**Finding a target elastic constant C33 among crystals of space group I-4**

I looked among 14 crystals of space group I-4 for an elastic constant C33 of 36.9 GPa, within 6.0 GPa. The elastic constant C33 was calculated for one candidate after another, with PET-OMat-S in UPET.

The following table shows, for every candidate, the volume per atom known from earlier calculations.

```
candidate   volume per atom (Å³)
AlGa4Sb5                   30.07
AlCuSiSe4                  23.26
LiSnBO4                    11.52
Hg2GeSnAs4                 28.20
BeCdSi2P4                  19.17
HfV2SiO8                    9.98
NaLaW2Se8                  28.81
Si9Pb                      21.95
NaAl2AgTe4                 33.23
Sc2AlGaN4                  12.84
MgCu2GeTe4                 29.21
BaCaMo2O8                  15.47
LiAl2AgTe4                 30.99
GaCuHg2S4                  22.67
```

For crystals of space group I-4, earlier results indicate that a larger volume per atom mostly goes with a smaller value of elastic constant C33, and I chose the candidates with this in mind.

A first run for Sc2AlGaN4 gives 193.4 GPa.

Since the result is too high, the next candidate has a larger volume per atom. I chose NaLaW2Se8 (28.81 Å³), which gives 38.1 GPa.

This crystal is the one I was looking for.